**Tuning the density of Ti2AlW2C3 (P3m1) by biaxial strain in the (0001) plane**

At which biaxial strain in the (0001) plane does the density of Ti2AlW2C3 (P3m1) reach 8.956 g/cm³, within 0.009 g/cm³? I answer this question with calculations using PET-OMat-S in UPET. Calculations are available only at the following settings: 0, +0.5, +1 and +1.5 %.

The run at 0 %, with which I began, gives 9.067 g/cm³.
The search has so far produced a value that is too high. As stretching a crystal usually lowers its density, the setting to try next is +1 %. Its result is 8.950 g/cm³.
This lies within the tolerance of the target, so I end the search here, after two runs.
An interpolation between the runs puts the setting for exactly 8.956 g/cm³ at roughly +0.949 %.